This search asks which of 14 crystals that contain zinc reaches a band gap of 1.938 eV, within 0.100 eV. We use LDA in GPAW 26.7.0 and calculate one candidate at a time. Before starting, it helps to look at the mean nearest-neighbour distance of the candidates, which earlier calculations have already provided.

```
candidate           mean nearest-neighbour distance (Å)
Zn2HgTe2Se (I-4m2)                                 2.55
MgZnCd2S4 (P3m1)                                   2.39
Zn8Cd2Te5Se4S (Pm)                                 2.45
Zn2AsBr (R3m)                                      2.39
Sr2ZnMoO6 (Fm-3m)                                  2.07
ZnCo (CsCl type)                                   2.42
Zn2Ga2S5 (P-3m1)                                   2.41
ZnTe (rock salt)                                   2.79
Zn2SiO4 (I-42m)                                    1.72
Li6ZnCl8 (Fm-3m)                                   2.46
BaZn2Si2 (I4/mmm)                                  2.65
YZn5 (P6/mmm)                                      2.59
Zn3BeSeS3 (P3m1)                                   2.23
MgZn3O4 (Pm-3m)                                    2.10
```

Among crystals that contain zinc, earlier results show that the band gap is mostly smaller when the mean nearest-neighbour distance is larger. This guided which candidate we tried. The first candidate is Zn2SiO4, and its band gap comes out as 2.755 eV. Since we are above the target, we look for a larger mean nearest-neighbour distance. For Sr2ZnMoO6 it is 2.07 Å, and the result is 1.941 eV. With this result the crystal meets the requirement, and the search stops.